### A target bulk modulus among crystals that contain selenium

Using VASP 6.6.1 and PBEsol, the bulk modulus of 10 crystals that contain selenium is calculated one candidate at a time until a value of 26 GPa within 2 GPa is found.

The mean nearest-neighbour distance of each candidate is known from earlier calculations and is listed below.

```
candidate           mean nearest-neighbour distance (Å)
Rb2AlInSe4 (I-42m)                                2.692
LiInSe2 (P-4m2)                                   2.533
ZnHg3Se4 (P-43m)                                  2.535
Zn4TeSe3 (Amm2)                                   2.464
Pb4Te3Se (Pmmm)                                   3.149
CdHgTeSe (Pmm2)                                   2.702
Zn2Cd2SeS3 (Fmm2)                                 2.397
KHgSe (C2/m)                                      2.926
Na2MgSe2 (Ibam)                                   2.686
NaNbSe2 (P6_3/mmc)                                2.684
```

The choice is guided by earlier results for crystals that contain selenium, in which a larger mean nearest-neighbour distance mostly came with a lower bulk modulus.

The first candidate is Zn2Cd2SeS3, with a calculated bulk modulus of 66 GPa.

A larger mean nearest-neighbour distance is sought because the last value is too high. The candidate KHgSe (2.926 Å) is taken and gives 26 GPa.

This is the crystal that was looked for. The search is concluded after two runs.